For NiS (NiAs type), the thickness of a film with (10-10) faces is sought at which its mean nearest-neighbour distance comes to 2.3425 Å, within 0.0010 Å, by means of PBE calculations performed with CP2K. Calculations are available only at 6, 9, 11.9 and 14.9 Å, so the answer can be given only in terms of these settings.

The first setting tried is 14.9 Å, which gives 2.3516 Å. With the first run at one end of the range producing a value that was too high, only settings lying on one side were left to examine. Of these, 11.9 Å came next, and the result was 2.3455 Å. The last step went in the right direction but not far enough, so the next run is made further on, at 9 Å, giving 2.3423 Å. The target is met at 9 Å, where the value comes to 2.3423 Å, and three runs were needed in all.